Task: determine the pressure for which the band gap of NaLiNb2O6 (R3) equals 3.066 eV to within 0.005 eV, using vdW-DF-C09 calculations in SIESTA 5.4.2. The available settings are 0, 2, 4 and 8 GPa. Runs cannot be performed anywhere else.

The first run, at 0 GPa, gives 2.963 eV. Since the first run was already at an end of the range and came out too low, all remaining settings lie on one side. 2 GPa is next and gives 2.988 eV. Linearly, the target would lie at about 8.2 GPa. The closest setting available is 8 GPa. It gives 3.065 eV. That lies within the tolerance, and the search is complete after three runs.